The task in this exercise is to find the pressure that brings the minimum direct gap of Sr2TiSnO6 (P4/mmm) to 3.41 eV, to within 0.01 eV, using LDA as implemented in GPAW. Calculations are available only at the following settings: 0, 4, 8 and 16 GPa.

Starting at 0 GPa, the calculation yields 3.13 eV. Our first choice was an extreme setting, and it produced a value that is too low. Only one side of the range is left to search. Running 8 GPa gives 3.28 eV. Next, a straight line through the two latest points suggests about 14.9 GPa. The nearest available choice, 16 GPa, yields 3.41 eV. We have reached the target of 3.41 eV within the tolerance, so we stop.